# Finding the share of Se replaced by S that gives Zn2TeSe (P3m1) a target density

Using Stillinger-Weber in LAMMPS 22 Jul 2025, we looked for the share of Se replaced by S at which the density of Zn2TeSe (P3m1) equals 4.976 g/cm³ to within 0.020 g/cm³. Only the settings 0, 33.3, 66.7 and 100 % are available for runs, so the search is limited to these.

A first run at 0 % comes out at 5.462 g/cm³. The first run used the setting at the very end of the range, and its result came out too high. That leaves only the settings on one side of it, so the next run used 66.7 %, which gave 5.140 g/cm³. The last step went the right way but not far enough, so the next run goes further, to 100 %. It gives 4.966 g/cm³. That is close enough to the target of 4.976 g/cm³, and no further runs are needed.

The runs discussed so far are summarised below, from first to last.

| share replaced (%) | density (g/cm³) |
|---|---|
| 0 | 5.462 |
| 66.7 | 5.140 |
| 100 | 4.966 |